### The share of In replaced by Al at which GaIn3Te3Se (Immm) reaches a given lattice parameter b

The runs below search for the share of In replaced by Al that gives GaIn3Te3Se (Immm) a lattice parameter b of 6.08 Å, allowing 0.02 Å either way. They were done with WC in SIESTA 5.4.2. Within this data set, results can only be looked up at 0, 33.3, 66.7 and 100 %.

The first run, at 100 %, gives 5.78 Å. The search started at one end of the available settings. That first value is too low, so the remaining candidates all lie on one side, and 66.7 % comes next. Its result is 5.89 Å. A straight line through the last two runs reaches the target at about 9 %. The nearest available setting is 0 %, which gives 6.09 Å. Since this falls within the tolerance, the search is complete.